**Finding the pressure that gives ZrTiSi2 (Pmmm) a set lattice parameter a**

The pressure is sought at which the lattice parameter a of ZrTiSi2 (Pmmm) comes to 3.688 Å (tolerance 0.005 Å). Method: PBEsol in VASP 6.6.1. Only the settings 0, 4, 8, 12 and 16 GPa are available for runs.

A first run at 0 GPa yields 3.766 Å. So far the value is too high, and pressure usually shortens the lattice parameters. This points to 4 GPa, giving 3.740 Å.

A straight line through the last two runs reaches the target near 12.0 GPa. The nearest available setting, 12 GPa, gives 3.691 Å. This matches 3.688 Å within the tolerance. The search ends after three runs.